We look for the biaxial strain in the (11-20) plane that brings the maximum atomic spin moment of MnTe (NiAs type) to 3.79 μB (tolerance 0.01 μB), calculating with PBEsol in VASP. Only a fixed set of settings can be run here: 0, +1, +2 and +3 %.

The first run, at +2 %, gives 3.83 μB.

The value is above the target. To see which way the setting acts, we try 0 % and get 3.74 μB.

Drawing a straight line through the last two results gives roughly +1.1 %. The nearest setting we can use is +1 %, and it gives 3.79 μB.

Good enough. The search is finished.